Which of these 10 crystals of space group Pm has a density of 3.3 g/cm³, give or take 0.2 g/cm³? We go through them one by one, computing the density with PBEsol in the unnamed plane-wave code.

Each candidate's mean atomic mass is already available, as listed here:

```
candidate,mean atomic mass (u)
Sc3B5As8,49.27
Ge2TeSe,87.96
Si2Ge3SnN8,36.06
Al4GaIn3,65.26
V3Mn3Pb2,91.50
Co3Mo3Si2GeSn,71.22
Zn3Pt3Ge2,115.83
Sc3Al5N8,23.86
Si2GeSn3N8,42.64
Al3In5Sb6As2,95.97
```

Among earlier results for crystals of space group Pm, those with a higher mean atomic mass mostly have a higher density, so that is what guides the choice here.

Our first pick is Si2GeSn3N8. It comes out at 5.2 g/cm³. The value lies above the target. A crystal with a lower mean atomic mass should help, so Sc3Al5N8 (23.86 u) is next, giving 3.4 g/cm³. This is the one we wanted, and the search ends after two runs.